The question is at which pressure the density of FeCo6Pt7 (P4/mmm) reaches 16.51 g/cm³, within 0.03 g/cm³. I answered it with calculations using EAM in LAMMPS 22 Jul 2025. Settings other than 0, 2.5, 5 and 10 GPa could not be run, so only those values are covered.

I began at 0 GPa and got 16.36 g/cm³.

So far the result is too low, and pressure raises the density. That points to 2.5 GPa, and running it gave 16.53 g/cm³.

With that, the target is met within tolerance and no further runs are needed.

By interpolation between the runs, the setting for exactly 16.51 g/cm³ is near 2.21 GPa.